**A crystal with the wanted density among crystals that contain antimony**

We looked for a crystal with a density of 7.513 g/cm³, give or take 0.200 g/cm³, among 13 crystals that contain antimony. Candidates were calculated one by one with PBE in the unnamed code.

The table below gives the known mean atomic mass of each candidate.

```
candidate,mean atomic mass (u)
AlGa3Sb2P2 (Cm),67.70
Ni2WSb (Heusler),105.75
Ga3Sb2P (Imm2),80.61
Ga3InSb3As (Amm2),95.52
NiSb (NiAs type),90.23
Ga3SbAs2 (P3m1),80.13
NbFeSb (half-Heusler),90.17
Al2B2Sb3As (R3m),64.47
Ba4NbSbS8 (C2/m),72.89
AlGaSb4N6 (Cm),55.65
Y4Ni3PtSb4 (P-43m),101.15
PrSbTe (P4/nmm),130.09
In3Sb2P (I-4m2),103.16
```

Earlier results for crystals that contain antimony show that those with a higher mean atomic mass mostly have a higher density. This helps decide which candidate to try next.

The search begins with AlGaSb4N6, at 4.668 g/cm³. Too low. We move to a higher mean atomic mass and try Ga3Sb2P (80.61 u), which gives 5.028 g/cm³. That is too low, so next comes a crystal with a higher mean atomic mass: Y4Ni3PtSb4, at 101.15 u. It gives 7.566 g/cm³. This is the crystal the search was after, found after three runs.